## Searching crystals of space group R3m that contain tin for a crystal with a given density

Our aim is a crystal with a density of 5.1 g/cm³, within 0.2 g/cm³, among 11 crystals of space group R3m that contain tin. We calculate candidates one after the other with WC in SIESTA 5.4.2.

We already know the mean atomic mass of all candidates, as the following table shows.

```json
[
  {"candidate": "MgSnTeSe", "mean atomic mass (u)": 87},
  {"candidate": "Si4Sn", "mean atomic mass (u)": 46},
  {"candidate": "HgSnCO", "mean atomic mass (u)": 87},
  {"candidate": "SnPbTeSe", "mean atomic mass (u)": 133},
  {"candidate": "ZnSnTeC", "mean atomic mass (u)": 81},
  {"candidate": "SnTe", "mean atomic mass (u)": 123},
  {"candidate": "TiSnPb2O6", "mean atomic mass (u)": 68},
  {"candidate": "WSiSn2O8", "mean atomic mass (u)": 48},
  {"candidate": "Si4Ge2SnC3", "mean atomic mass (u)": 41},
  {"candidate": "SnGeSiC", "mean atomic mass (u)": 58},
  {"candidate": "Ge9Sn", "mean atomic mass (u)": 77}
]
```

Among crystals of space group R3m that contain tin, a higher mean atomic mass mostly goes with a higher density, according to earlier results. The search uses this to pick candidates.

For HgSnCO, the first candidate, we get 8.8 g/cm³.

The result is too high, so we move to a crystal with a lower mean atomic mass: Si4Sn, with 46 u. It gives 3.3 g/cm³.

The linear estimate through the last two points is a mean atomic mass of 59 u. The nearest candidate still open is SnGeSiC, with 58 u. The result is 5.1 g/cm³.

The result identifies this crystal as the one sought, which completes the search.